Data for crystals that contain nitrogen: locating a given c-axis phonon-limited resistivity at 300 K

A c-axis phonon-limited resistivity at 300 K of 60.87 μΩ cm, to within 3.00 μΩ cm, is sought among 12 crystals that contain nitrogen. Each candidate in turn is calculated with PBEsol in the unnamed code. The table below gives the Drude plasma energy of each candidate, taken from earlier calculations.

```
candidate         Drude plasma energy (eV)
HfTi2C2N (P-3m1)                      5.11
CaGaN (P4/nmm)                        4.16
ScZrN2 (P4/mmm)                       6.68
Ta2NbN3 (P-6)                         3.25
TiTa2CN2 (P-6m2)                      4.49
ZrMoN2 (P-6m2)                        3.39
HfTi2CN2 (I4mm)                       5.78
Zr2HfN3 (P-3m1)                       8.20
Ta2NbCN2 (P-6m2)                      3.96
Nb2AlN (R-3m)                         3.41
YHfN2 (R-3m)                          6.42
Zr2CN (R-3m)                          6.47
```

For crystals that contain nitrogen, previous results indicate that the Drude plasma energy and the c-axis phonon-limited resistivity at 300 K tend to move in opposite directions, a higher Drude plasma energy mostly accompanying a lower c-axis phonon-limited resistivity at 300 K. The next candidate is chosen with this in mind. Beginning with YHfN2, the result is 10.02 μΩ cm. This is too low, so the next candidate has a lower Drude plasma energy: HfTi2C2N, with 5.11 eV. It gives 15.70 μΩ cm. Too low, so the search moves to a lower Drude plasma energy. Ta2NbCN2, at 3.96 eV, yields 66.44 μΩ cm. On a straight line through the two latest results, the target corresponds to a Drude plasma energy of about 4.09 eV. Among the remaining candidates CaGaN is nearest, with 4.16 eV. Its value is 61.12 μΩ cm. Being within the tolerance, this crystal satisfies the search, and no further candidates are examined.